A sequence of runs with PET-OMAD-S in UPET 0.3.1 is carried out to identify the pressure at which the volume per atom of MoP (WC type) equals 13.593 Å³ within 0.020 Å³. The settings considered here are restricted to 0, 2, 4, 6 and 8 GPa.

Starting at 0 GPa, the calculation gives 14.072 Å³. It is known that pressure lowers the volume per atom. With the current value too high, the calculation was therefore repeated at 4 GPa, which yielded 13.819 Å³. A linear estimate from the last two runs places the target near 7.6 GPa. The closest setting available is 8 GPa, and it yields 13.589 Å³. With this value, the target of 13.593 Å³ is met within the tolerance, so the search was ended after three runs.